Which of 13 films that contain aluminium has an ionisation energy of 6.406 eV, within 0.090 eV? The ionisation energy is calculated with PW91 in SIESTA, one candidate at a time. Structural relaxation preceded these calculations and was carried out with PBEsol. The table lists the band gap of the candidates, as obtained in earlier calculations.

```
candidate         crystal structure                     film  band gap (eV)
AlIn2N3(100)                 Cmc2_1                   15.3 Å            1.0
LiAlO2(001)                P4_12_12                    7.8 Å            3.8
Al5B2N7(110)                      –   11 Å, B at the surface            1.2
AlInP2(11-20)                   R3m                    8.0 Å            1.5
YAlO3(100)                     Pnma                   10.7 Å            3.6
AlN(110)                          –  11 Å, Al at the surface            2.6
AlGaSi2O7(001)                    –   9 Å, Ga at the surface            4.2
Al3Ga2Sb5(100)                   C2                    9.7 Å            0.5
ScAlSi2O7(001)                    –   9 Å, Sc at the surface            2.7
AlGaS3(010)                    C2/m                    7.2 Å            1.1
Al2GaIn2As5(010)                 Cm                    8.3 Å            1.2
AlInSe3(11-20)                  R3c                   13.3 Å            0.9
Al2Si2O7(001)                     –   9 Å, Al at the surface            4.9
```

As a guide, earlier data on films that contain aluminium show that the ionisation energy is mostly higher for those whose band gap is larger.

For Al2GaIn2As5(010), the first candidate, the ionisation energy comes out as 5.099 eV.

Since the value falls short of the target, a crystal with a larger band gap is chosen next. This is ScAlSi2O7(001), at 2.7 eV, which gives 3.101 eV.

The result for ScAlSi2O7(001) moved away from the target, contrary to the working rule, so the band gap does not determine the outcome alone. The search continues. Since the value falls short of the target, a crystal with a larger band gap is chosen next. This is Al2Si2O7(001), at 4.9 eV, which gives 6.992 eV.

Drawing a straight line through the two latest results gives a band gap of roughly 4.6 eV. Among the candidates left, AlGaSi2O7(001) (4.2 eV) is closest and gives 6.809 eV.

The result is too high. The next candidate, YAlO3(100), has a smaller band gap (3.6 eV) and gives 6.277 eV.

From a straight line through the last two results, the target corresponds to a band gap of about 3.7 eV. The nearest candidate left is LiAlO2(001), with 3.8 eV. It gives 6.390 eV.

This crystal therefore meets the criterion, and the search stops after six runs.